Worked example: searching crystals of space group Cm for a target band gap

The task: among 12 crystals of space group Cm, find one with a band gap of 0.53 eV, give or take 0.10 eV. Each candidate is calculated separately with LDA, using SIESTA 5.4.2. Keep in mind that the geometries come from an earlier relaxation with PBEsol. Each candidate's mean atomic mass is known in advance and listed here.

\begin{tabular}{lr}
\hline
candidate & mean atomic mass (u) \\
\hline
YSc2Al3N6 & 28.65 \\
Mg5ZnO6 & 23.57 \\
HfTi3O8 & 37.51 \\
Hg4TeSeS2 & 134.13 \\
AlBPN & 20.69 \\
Fe3CoNi3 & 57.51 \\
Cd3HgTe4 & 131.03 \\
Fe3CoPd3 & 77.96 \\
Ga2SiGeO7 & 32.01 \\
Fe3CoPt3 & 115.96 \\
NaLiAs2Se4 & 61.96 \\
Si3Ge & 39.22 \\
\hline
\end{tabular}

Earlier results for crystals of space group Cm show that those with a higher mean atomic mass mostly have a smaller band gap. We use this to guide the choice.

First up is Hg4TeSeS2, with a result of 0.00 eV. Being below the target, the result points to a lower mean atomic mass. For Fe3CoPt3 (mean atomic mass 115.96 u), the calculation gave 0.00 eV. This is too low, so a crystal with a lower mean atomic mass is chosen next: Fe3CoPd3, with a mean atomic mass of 77.96 u. It gives 0.00 eV. Since the result is too low, Fe3CoNi3 comes next. Its mean atomic mass of 57.51 u is lower. The calculation gives 0.00 eV. Since the result is too low, Si3Ge comes next. Its mean atomic mass of 39.22 u is lower. The calculation gives 0.48 eV. The result is close enough, so the search can stop here with this crystal.